We search 11 crystals of space group P6_3mc that contain antimony for one with a bulk modulus of 59.19 GPa, within 2.00 GPa, and calculate the bulk modulus with PBEsol in VASP 6.6.1 for one candidate at a time. For each candidate, the formation energy is already known from earlier calculations:

| candidate | formation energy (eV/atom) |
|---|---|
| KSnSb | -0.327 |
| BeAgSb | 0.174 |
| BeAuSb | 0.038 |
| LiCuSb | -0.278 |
| Ga4SbP3 | -0.286 |
| LiMgSb | -0.499 |
| Na2LiSb | -0.441 |
| Ga4SbAs3 | -0.233 |
| CaAlSbO | -1.641 |
| Ga2InSb3 | -0.068 |
| LiCdSb | -0.337 |

The choice follows a trend from earlier results for crystals of space group P6_3mc that contain antimony: where the formation energy is higher, the bulk modulus is mostly higher.

We start with LiCdSb, which gives 41.88 GPa.

To bring the value up, we take BeAgSb, a crystal with a higher formation energy of 0.174 eV/atom. The result is 58.71 GPa.

With 58.71 GPa, BeAgSb reaches the target of 59.19 GPa. The search takes two runs.